For VHgPb3P4 (P-43m), we search for the pressure that gives a change in volume per atom of -6.4 % within 0.4 %. The runs use PBEsol in the unnamed plane-wave code. Calculations are available only at 2, 4, 6 and 8 GPa.

At 2 GPa, the result is -3.4 %. The search began at an end of the available settings. That result exceeds the target. The next candidate is 6 GPa, on the only side left. It yields -8.7 %. A linear estimate from the last two runs gives about 4.3 GPa. We run at 4 GPa, the closest setting, and obtain -6.2 %. The result lies within the tolerance. The search ends after three runs.